Target: a band gap of 4.2 eV, within 0.2 eV, among 12 crystals of three elements. Each candidate is calculated with PBE0 in the unnamed code, one after the other. These calculations start from structures relaxed with another method, r2SCAN.

Already known for every candidate is the mean atomic mass, listed here:

```
candidate         mean atomic mass (u)
ZrSO (P4/nmm)                    46.43
ScAlO3 (R-3c)                    23.99
Si3GeO8 (P3)                     23.74
CdPbS2 (I4/mcm)                  95.93
YPO4 (I4_1/amd)                  30.65
Mg2SnO4 (Imma)                   33.05
HfGe3O8 (P-42m)                  43.70
NbAlO4 (Pbcn)                    30.65
Cs2MnS2 (Ibam)                   76.98
Ge3Sn9O16 (C222)                 55.08
ZnGeO2 (R-3m)                    42.50
AgGaS2 (R-3m)                    60.43
```

In crystals of three elements, the band gap is mostly smaller when the mean atomic mass is higher, as earlier results show. The search uses this trend to pick candidates. The search starts with Cs2MnS2, which gives 3.7 eV. Since the value is below the target, a crystal with a lower mean atomic mass is chosen next. This is AgGaS2, at 60.43 u, and it gives 2.4 eV. The result for AgGaS2 moved away from the target, against the rule of thumb, so mean atomic mass is not all that counts. The search continues. To raise the result, the search moves to a lower mean atomic mass, choosing HfGe3O8 (43.70 u). Its result is 4.3 eV. HfGe3O8 meets the target of 4.2 eV with 4.3 eV, after three runs.